Search for the biaxial strain in the (010) plane that gives Fe2NiPt (Pmmm) a target density

The question is at which biaxial strain in the (010) plane the density of Fe2NiPt (Pmmm) reaches 12.586 g/cm³, within 0.020 g/cm³. Calculations with PBEsol in VASP 6.6.1 answer it. The set of accessible settings is limited to -1.6, -0.8, 0, +0.8 and +1.6 %.

Run 1: 0 %. Result: 12.488 g/cm³. The current value is too low. It is known that stretching a crystal usually lowers its density. The next setting is chosen on that basis. The run uses −1.6 %. It gives 12.684 g/cm³. The last two results define a straight line. It meets the target near −0.80 %. The next run is at −0.8 %, the nearest available setting, and gives 12.583 g/cm³. This lies within the tolerance. The search ends after three runs.